Calculations with r2SCAN in the unnamed code locate the strain along [010] under uniaxial stress at which the volume per atom of AlGa2N3 (Imm2) comes to 11.10 Å³, accepting a deviation of 0.01 Å³. We compute this quantity only at -1, 0, +1 and +2 %.

At 0 %, the calculation yields 11.05 Å³.

Because stretching a crystal usually gives it more volume and the present value is too low, we choose +2 % as the next setting. It gives 11.16 Å³.

The straight line through the two most recent points crosses the target at roughly +0.9 %. Running at +1 %, as close as the settings allow, gives 11.10 Å³.

This result lies within the tolerance, and the search ends.